To find a crystal among 12 crystals that contain sulfur with a band gap of 2.4 eV (within 0.1 eV), I calculated candidates one at a time using mBJ in VASP 6.6.1. The crystal structures had been relaxed with PBEsol before these calculations.

The mean atomic mass is already known for every candidate, as listed below.

```
candidate  structure  mean atomic mass (u)
Hg2TeS          P3m1                 140.2
Cd2TeS          P3m1                  96.1
LiCuS2          Pnnm                  33.7
MgZnCd2S4       P3m1                  55.3
AlInS3          C2/m                  47.6
Cd3SeS2        I-4m2                  80.1
MgCd3S4          R3m                  61.2
CsAgP2S6        Imm2                  49.5
CuAsS2           R3m                  50.6
Mg2SeS            Cm                  39.9
Pb4TeSe2S       P4mm                 143.3
Li2H2SO5        P2_1                  12.8
```

Earlier results for crystals that contain sulfur show that those with a higher mean atomic mass mostly have a smaller band gap, which helps guide the choice. A first run on Hg2TeS yields 0.0 eV. Too low. Moving to a lower mean atomic mass, the next candidate is Cd2TeS at 96.1 u, giving 1.3 eV. A straight line through the last two results puts the target at a mean atomic mass of about 58.8 u. Of those left, MgCd3S4 comes nearest (61.2 u), and it gives 2.9 eV. Drawing a straight line through the last two points, the target sits near a mean atomic mass of 72.1 u. The closest remaining candidate is Cd3SeS2 at 80.1 u, which gives 2.3 eV. It falls within the tolerance, so the crystal has been found.